Screening crystals that contain iridium by density of states near the Fermi level

Which of 13 crystals that contain iridium has a density of states near the Fermi level of 0.508 states/eV per atom, within 0.030 states/eV per atom? The density of states near the Fermi level is calculated with PBE in CP2K, one candidate at a time.

The following table gives the mean atomic mass, which is known in advance for all candidates:

| candidate | mean atomic mass (u) |
|---|---|
| CoIrSi2 (Pmn2_1) | 77 |
| Al3NiIrRu (P4mm) | 72 |
| Ir4SiGe (R-3m) | 145 |
| TiIrSi2 (P4/mmm) | 74 |
| Al3Ir (P6_3/mmc) | 68 |
| IrRuSi2 (Pmn2_1) | 87 |
| Ni2Ir2SiGe (P-6m2) | 100 |
| Rh2Ir (CdI2 type) | 133 |
| Al4CuPtIr2 (Pm) | 94 |
| Ir2B (antifluorite) | 132 |
| Ni3IrSi2Ge2 (I4mm) | 71 |
| CoIrRuSi6 (P3m1) | 58 |
| InIr (CsCl type) | 154 |

To pick the next candidate, we use a trend seen in earlier results for crystals that contain iridium: a higher mean atomic mass mostly comes with a higher density of states near the Fermi level.

We start with Ir2B. Its density of states near the Fermi level comes out as 0.995 states/eV per atom.

The result is too high, so the search moves to a lower mean atomic mass. For CoIrSi2, with 77 u, the value is 0.433 states/eV per atom.

From a linear estimate based on the last two results, the target lies near a mean atomic mass of 84 u. We take IrRuSi2 (87 u) and get 0.328 states/eV per atom.

For IrRuSi2, the value moved the wrong way. The mean atomic mass alone does not decide the outcome, so we keep going. With the value below the target, Ni2Ir2SiGe is chosen for its higher mean atomic mass of 100 u. It yields 0.514 states/eV per atom.

The search among the candidates therefore ends with this crystal, whose result lies within the tolerance.